Choice of a crystal with a prescribed formation energy from crystals of space group I-42m

I searched 9 crystals of space group I-42m for a formation energy of -1.10 eV/atom within 0.03 eV/atom. The formation energy of each candidate was computed individually with HSE06 in the unnamed code. I list below the volume per atom of the candidates, as known from earlier calculations.

| candidate | volume per atom (Å³) |
|---|---|
| Ba6AlGaO10 | 16.99 |
| MgCd2HgSe4 | 28.41 |
| Zn2AlAuTe4 | 29.50 |
| Mg2AlCuSe4 | 24.14 |
| MgAg2SiSe4 | 25.38 |
| AlAgHg2S4 | 23.62 |
| ZnGa2SiAs4 | 22.30 |
| MgAg2GeTe4 | 32.12 |
| Mg2InCuS4 | 22.14 |

Among crystals of space group I-42m, a larger volume per atom has mostly gone with a higher formation energy in earlier results. This guided the choice of candidates.

I began with MgAg2SiSe4, which gave -0.62 eV/atom. To bring the value down, I chose Mg2InCuS4, whose volume per atom is smaller at 22.14 Å³. Its result was -1.10 eV/atom. With this result inside the tolerance, this crystal is the one sought, found after two runs.